Data on Zr3HfO8 (P-4m2): biaxial strain in the (001) plane and the resulting strain normal to the plane

The strain normal to the plane of Zr3HfO8 (P-4m2) is to be brought to −0.588 %, within 0.100 %, by adjusting the biaxial strain in the (001) plane. Each setting is calculated with MACE-MPA-0+D3(BJ) using MACE. Calculations are available only at the following settings: -3, -1.5, +1.5 and +3 %.

A first calculation at −1.5 % gives 0.797 %.
The next run uses +3 % and gives −1.121 %. This choice follows from the value so far being too high, since a crystal that is stretched in a plane usually gets thinner across it.
A straight line through the last two runs reaches the target at about +1.7 %. The nearest available setting is +1.5 %, which gives −0.621 %.
As this falls within the tolerance, the search is complete.